The aim is to find the pressure at which the mean nearest-neighbour distance of CeO2 (fluorite) reaches 2.3188 Å, within 0.0010 Å. This is determined with PBEsol calculations in VASP. Runs are available at 0, 2, 4 and 6 GPa and at no intermediate or further settings.

The first calculation is done at 0 GPa and gives 2.3373 Å. It is known that pressure usually brings the atoms closer together. With the current value too high, this points to 4 GPa as the next setting. The run gave 2.3219 Å. The direction was right, but a larger step is needed. At 6 GPa, the result is 2.3147 Å. No available setting meets the target. The neighbouring settings 4 GPa and 6 GPa give results on either side of 2.3188 Å, both outside the tolerance. 4 GPa comes closest with 2.3219 Å, and linear interpolation places the target at about 4.9 GPa.